The aim is to find which of 8 crystals that contain hydrogen has a longitudinal speed of sound of 4.41 km/s, within 0.10 km/s. The longitudinal speed of sound is calculated with PBE+D3(BJ) in VASP 6.6.1, one candidate at a time.

The following table gives the known mean atomic mass of every candidate.

```
candidate,structure,mean atomic mass (u)
SrCaH4,P4/nmm,22.0
LaH2,fluorite,47.0
SrH2,fluorite,29.9
CsH,CsCl type,67.0
CaH2,fluorite,14.0
CaMgHN,I4_1md,19.8
LuH2,fluorite,59.0
SrCaH4,P4/mmm,22.0
```

In earlier results for crystals that contain hydrogen, those with a higher mean atomic mass mostly had a lower longitudinal speed of sound. The search relies on this trend when choosing candidates.

1. The first calculation is made for CsH and yields 2.57 km/s.
2. Since the result is below the target, a crystal with a lower mean atomic mass is chosen next. This is LaH2, whose mean atomic mass is 47.0 u, and its result is 4.54 km/s.
3. The result lies above the target, so the search turns to LuH2, whose mean atomic mass of 59.0 u is higher. Its calculated value is 4.37 km/s.

This crystal meets the target of 4.41 km/s within the tolerance, and the search ends after three runs.